This search looks for the strain along [0001] under uniaxial stress at which the maximum zone-centre phonon frequency without LO shift of Ti2Si3C5 (P3m1) comes to 845 cm⁻¹, within 1 cm⁻¹, using PBEsol in the unnamed plane-wave code. Our setup supports runs at -1, -0.5, 0, +0.5 and +1 % only.

Starting at 0 %, the calculation gives 850 cm⁻¹. Too high, and with only one run the right direction is unclear, so we probe -0.5 %, which returns 854 cm⁻¹. A linear estimate from the last two runs puts the target near +0.62 %. We run at +0.5 %, the closest available setting, and obtain 845 cm⁻¹. This lies within the tolerance of the target, so the search ends here.